Which biaxial strain in the (0001) plane brings the band gap of B (R-3m) to 0.97 eV, within 0.03 eV? PBEsol calculations in VASP give the answer. Runs are possible only at -3, -2, -1 and 0 %.

The first run, at 0 %, gives 1.33 eV.

Because the first run already sits at the end of the available range and its result is too high, the search continues on the one remaining side with −2 %, which yields 0.97 eV.

That is close enough to the target of 0.97 eV, and the search stops after two runs.